The aim is to find which of 13 crystals of space group P-3m1 has a Debye temperature of 453.6 K, within 10.0 K. The Debye temperature is calculated for one candidate at a time with SevenNet-l3i5 in SevenNet. Earlier calculations give the following values of mean nearest-neighbour distance for the candidates.

| candidate | mean nearest-neighbour distance (Å) |
|---|---|
| Al3CuRh | 2.48 |
| ScGa2InS6 | 2.47 |
| W2MoO9 | 1.93 |
| Gd8Se3SO8 | 2.45 |
| Ba2SrNb3O9 | 2.23 |
| HfV2C3 | 2.14 |
| SrCd2F6 | 2.38 |
| BaSr2HfTi2O9 | 2.16 |
| Dy2CF2 | 2.41 |
| ZrWN2 | 2.26 |
| Co2Ir | 2.50 |
| Al3CuPt | 2.49 |
| Al3Te2S | 2.75 |

Among crystals of space group P-3m1, a larger mean nearest-neighbour distance has mostly come with a lower Debye temperature in earlier results. The search used this to decide which candidate to try.

For the first candidate, W2MoO9, the result is 595.0 K. The value lies above the target. The next candidate, BaSr2HfTi2O9, has a larger mean nearest-neighbour distance of 2.16 Å and gives 549.1 K. Too high, so a crystal with a larger mean nearest-neighbour distance is tried: ZrWN2, at 2.26 Å, which gives 466.4 K. Since the value is too high, the next candidate is SrCd2F6, with a larger mean nearest-neighbour distance of 2.38 Å. Its result is 304.6 K. The target was 453.6 K. Judging by the results and the guiding rule, this requires a mean nearest-neighbour distance from 2.26 Å to 2.38 Å. No candidate left to try has a value in this window, so the search stops. The nearest value found was 466.4 K, for ZrWN2.